A search was made for the biaxial strain in the (010) plane that brought the in-plane stress of Sr2ZrO4 (Pbam) to -1.7 GPa, within 0.2 GPa, using calculations with rigid-ion Morse in LAMMPS. The calculations were restricted to -1, -0.5, +0.5 and +1 %, and no other settings were available.

The search began at -0.5 %, where the result was -0.8 GPa.

The current value was too high, and because more stretching needs more tensile stress, the search turned to the side this implied. At -1 % the result was -1.7 GPa.

As this was within the tolerance, the search stopped at that point.